For Al8Cu3Ir (C222), we search for the biaxial strain in the (010) plane that brings the density to 5.683 g/cm³, allowing a deviation of 0.020 g/cm³. All runs use PET-OMAD-S in UPET 0.3.1. Only the following settings are available for runs: -3, -1.5, 0, +1.5 and +3 %.

At 0 %, the starting point, the result is 5.614 g/cm³. Our current result is too low. We know that stretching a crystal usually lowers its density, and this tells us to move to -3 %. There the value is 5.790 g/cm³. If the value changes linearly, the target lies at about -1.2 %. So we take -1.5 %, the nearest setting, and find 5.696 g/cm³. That is within the tolerance, and the search is complete.

The table below lists every run described above, in the order in which it was carried out.

```
strain (%),density (g/cm³)
0,5.614
-3,5.790
-1.5,5.696
```